The task in this entry is to find, among 9 crystals of space group R3m, one whose minimum optical phonon frequency is 96.2 cm⁻¹ within 5.0 cm⁻¹. Each candidate is calculated separately with PET-MAD-S 1.6 in UPET. The mean nearest-neighbour distance of each candidate is known from earlier calculations and is listed below.

```
candidate    mean nearest-neighbour distance (Å)
Li4CuAgP2                                 2.5123
GaAlP2                                    2.3650
HfMoSiN                                   2.2733
B4As2PN                                   1.8567
HfWMoC2                                   2.1558
AlGa4Sb3As2                               2.5400
MgSiN2                                    1.7798
SiGe3Sn                                   2.4738
Al2PN                                     2.0229
```

In earlier results for crystals of space group R3m, crystals with a larger mean nearest-neighbour distance mostly had a lower minimum optical phonon frequency. I rely on this when picking the next candidate.

The first candidate is AlGa4Sb3As2, and its minimum optical phonon frequency comes out as 37.3 cm⁻¹.

That is too low, so I turn to a crystal with a smaller mean nearest-neighbour distance: HfMoSiN, whose mean nearest-neighbour distance is 2.2733 Å. It gives 124.5 cm⁻¹.

On a straight line through the last two results the target lies at a mean nearest-neighbour distance of about 2.3599 Å, so I go to GaAlP2, which comes nearest among the rest at 2.3650 Å. It yields 94.0 cm⁻¹.

This crystal meets the target of 96.2 cm⁻¹, so the search ends here.